Searching point defects in crystals that contain iron for a chosen change in volume per atom

Calculations with PET-MAD-S 1.6 in UPET 0.3.1 search 10 point defects in crystals that contain iron for a change in volume per atom of 1.136 %, within 0.100 %, one candidate at a time. Previous calculations fix the distance to the site's neighbours of every candidate. The table below gathers these results.

\begin{tabular}{lrrr}
\hline
candidate & crystal structure & defect & mean distance to neighbours (Å) \\
\hline
SrFe2As2 & I4/mmm & 10\% Sn & 2.482 \\
Zr2FeRuSe2 & R3m & 12.5\% As & 2.802 \\
TiFe2Sn & Heusler & 12.5\% Al & 2.540 \\
HfCrFe2 & P4/mmm & 12.5\% Zr & 2.812 \\
LaFe4P12 & Im-3 & 12.5\% Al & 2.463 \\
Zr6FeTe2 & P-62m & Se-doped, cell of 27 atoms & 2.928 \\
Zr2Fe & I4/mcm & Cu-doped, cell of 24 atoms & 2.783 \\
FeSi & CsCl type & As-doped, cell of 32 atoms & 2.377 \\
FeTe2 & Pnnm & Sb-doped, cell of 24 atoms & 2.586 \\
VAlFe2 & Immm & 12.5\% Zn, +2\% biaxial strain in the (110) plane & 2.544 \\
\hline
\end{tabular}

The search draws on a trend among point defects in crystals that contain iron: in earlier results, those with a larger distance to the site's neighbours mostly show a smaller change in volume per atom.

The search starts with TiFe2Sn with 12.5% Al, whose change in volume per atom comes out at -1.122 %. That is too low, so the next candidate has a smaller distance to the site's neighbours: As-doped FeSi, at 2.377 Å. It gives 1.202 %. The search therefore ends with this crystal, after two runs.